## Selection of crystals that contain molybdenum by minimum direct gap

Which of 14 crystals that contain molybdenum has a minimum direct gap of 1.53 eV, within 0.02 eV? The minimum direct gap is calculated for one candidate at a time with r2SCAN+rVV10 in VASP.

Earlier calculations give the following formation energies for the candidates.

| candidate | structure | formation energy (eV/atom) |
|---|---|---|
| WMoTe3Se | P2_1/m | -0.298 |
| WMo3Te8 | Imm2 | -0.248 |
| CrMoO6 | Amm2 | -1.780 |
| WMoTeSe3 | P3m1 | -0.544 |
| WMo3Se8 | Pmm2 | -0.716 |
| W3MoSe8 | P-6m2 | -0.643 |
| WMo3O12 | Amm2 | -2.136 |
| W3MoTe8 | P-6m2 | -0.136 |
| Mo4Te7Se | Cm | -0.350 |
| W3MoS8 | P-6m2 | -0.998 |
| WMo3Te8 | Pmm2 | -0.248 |
| W3MoO8 | P-6m2 | -2.087 |
| MoTeSe | P-6m2 | -0.495 |
| W2MoO6 | P3m1 | -2.089 |

Candidates are selected according to a trend among crystals that contain molybdenum: earlier results show that a higher formation energy mostly goes with a smaller minimum direct gap. Starting with WMo3Te8 (Imm2), the result is 1.03 eV. To raise the result, W3MoS8, with a lower formation energy of -0.998 eV/atom, is calculated next: 1.53 eV. This crystal meets the criterion, and the search concludes after two runs.